This search asks which biaxial strain in its plane gives AgBiP2Se6 (single layer) a minimum direct gap of 2.564 eV, to within 0.003 eV. Each step is an HSE06@PBE calculation in GPAW 26.7.0. The atomic positions and cell shapes are relaxed beforehand with PBE. Each candidate setting must come from this list: -3, -1.5, 0, +1.5 and +3 %.

The search opens at 0 % with a result of 2.509 eV. The value falls short, but a single point gives no direction. A second run at +3 % yields 2.348 eV. A linear estimate places the target around -1.0 %. We take the nearest setting, -1.5 %, and obtain 2.553 eV. The change moved the result toward the target but not all the way. A run at -3 % gives 2.570 eV. The target of 2.564 eV falls in the gap between neighbouring settings -3 % and -1.5 %, and both results miss it by more than the tolerance. The search therefore settles on the nearer one, -3 %, with 2.570 eV, and notes that a straight line between the two results meets the target at about -2.5 %.